The in-plane stress of BaSiO3 (Amm2) should come to 2.35 GPa, within 0.50 GPa. I search over the biaxial strain in the (001) plane, with PBEsol in VASP. Runs are possible at -2, -1, +1 and +2 % only.

At +2 % the result is 4.68 GPa.

Current result: too high. Because more stretching needs more tensile stress, the next setting is +1 %. It gives 2.44 GPa.

This is close enough to 2.35 GPa. The search ends after two runs.